The task is to find the shear strain between [1-100] and [0001] at which ScAlInN3 (P3m1) has a minimum direct gap of 1.93 eV, within 0.01 eV. I use r2SCAN calculations in VASP for it. The geometries are those relaxed with PBE, a separate step with another method. I can run the calculations at 0, +1.8, +3.6 and +5.4 % and at no other settings.

I start at +3.6 % and get 1.90 eV. That is too low, and one run does not tell me which way to go, so I make a second run at +1.8 %. It gives 1.95 eV. Although 1.93 eV falls between the results for the neighbouring settings +1.8 % and +3.6 %, neither of them comes within the tolerance, so the search ends without a match. Of the two, +1.8 % comes closest with 1.95 eV, and interpolating linearly between them puts the target near +2.5 %.